Goal for Cd2TeSe (P-4m2): find the biaxial strain in the (001) plane at which its volume per atom reaches 31.53 Å³, within 0.06 Å³. We calculate this with PBE in GPAW. The available settings are limited to -4.5, -3, -1.5 and 0 %, and the answer must be sought among these.

First run at 0 %: 32.63 Å³. -3 % is the next setting to try, since the current value is too high and stretching a crystal usually gives it more volume. It comes out at 31.91 Å³. From a straight line through the two latest results, the target should be near -4.6 %. At -4.5 %, the closest option, the result is 31.50 Å³. Close enough to 31.53 Å³, so we're done.

For the record, every run described so far is listed below in the order it was done.

| strain (%) | volume per atom (Å³) |
|---|---|
| 0 | 32.63 |
| -3 | 31.91 |
| -4.5 | 31.50 |